For Cu2PBr (P-6m2), the lattice parameter a is to be brought to 3.904 Å, within 0.004 Å, by varying the pressure. Calculations with PBE+D3(BJ) in GPAW 26.7.0 supply the values. Results can be obtained at 0, 2, 4 and 6 GPa, but not at intermediate settings.

The search begins at 0 GPa, which gives 3.934 Å. The current result is too high, and pressure usually shortens the lattice parameters. This points to 4 GPa as the next setting. The run there gives 3.881 Å. A linear estimate from the last two results puts the target near 2.3 GPa. The closest setting available, 2 GPa, gives 3.905 Å. The search ends here, after three runs. The result is within the tolerance.

All runs are collected in the following table, in chronological order.

| pressure (GPa) | a (Å) |
|---|---|
| 0 | 3.934 |
| 4 | 3.881 |
| 2 | 3.905 |